The aim is to find, among 8 crystals that contain magnesium, one with a Debye temperature of 384 K (tolerance 5 K). Each candidate is calculated in turn with MEAM in LAMMPS. Earlier calculations give the following volumes per atom for the candidates:

| candidate | structure | volume per atom (Å³) |
|---|---|---|
| Mg5Al3 | Amm2 | 20.7 |
| LiMg | CsCl type | 19.8 |
| MgAl | R-3m | 19.9 |
| YMg | P-6m2 | 28.5 |
| Li5Mg3 | Cmmm | 20.0 |
| YMg | CsCl type | 26.6 |
| MgAl7 | P-6m2 | 17.4 |
| MgAl | WC type | 19.9 |

Previous results for crystals that contain magnesium say that a larger volume per atom mostly means a lower Debye temperature, at least within this group. The search relies on that. I started with MgAl7. Result: 426 K. That is above target. Next is Li5Mg3, with a larger volume per atom of 20.0 Å³. Result: 384 K. This crystal meets the target within the tolerance. Total: two runs.